## Locating the pressure that yields the required minimum direct gap in Al2Ga6Te3Se3S2 (Pm)

At which pressure does the minimum direct gap of Al2Ga6Te3Se3S2 (Pm) come to 1.269 eV, within 0.030 eV? Calculations with GLLB-SC, run in GPAW 26.7.0, are used to find out. Structural relaxation was carried out separately, with r2SCAN+D3(BJ), before these values were calculated. Calculations are available only at 0, 1.5, 3, 4.5 and 6 GPa.

The first run, at 1.5 GPa, gives 1.557 eV.

This is too high, and a single run does not show which way to move, so a second run is made at 4.5 GPa. It gives 1.256 eV.

This lies within the tolerance, so the search ends here.

By interpolation, a value of exactly 1.269 eV corresponds to about 4.37 GPa.